The aim is the pressure that brings the band gap of Ba2TiSnO6 (P4/mmm) to 2.34 eV, within 0.01 eV. Calculations with r2SCAN in VASP answer this. Calculations are available only at 0, 2, 4 and 6 GPa.

At 0 GPa, the first run yields 2.25 eV. The first run, at the limit of the available settings, gave too low a value. Only the settings on one side are left, and 2 GPa is tried next: 2.28 eV.

A straight line through the last two runs reaches the target at about 6.0 GPa. The nearest available setting, 6 GPa, gives 2.34 eV. This lies within tolerance, so the search stops after three runs.